We looked for the pressure that brings the transverse speed of sound of ZnO (zinc blende) to 2.609 km/s, with a tolerance of 0.009 km/s, using PBEsol in VASP. Our choice was restricted to the settings we could actually run, which were 0, 1.5, 3 and 6 GPa.

At 0 GPa, the result is 2.633 km/s. The value from the first run, at the extreme setting, was too high. With only one direction left to go, we moved on to 3 GPa. This run gave 2.542 km/s. The runs at 0 GPa and 3 GPa enclose the target. At 1.5 GPa, between them, the result is 2.588 km/s. Neither 0 GPa nor 1.5 GPa gets within the tolerance of the target, even though 2.609 km/s lies between their results and no setting lies between them. The best we have is 1.5 GPa at 2.588 km/s. Interpolating linearly gives an estimate of about 0.8 GPa.

The table that follows gives each of these runs in the order they were performed.

```
pressure (GPa)  transverse speed of sound (km/s)
0                                          2.633
3                                          2.542
1.5                                        2.588
```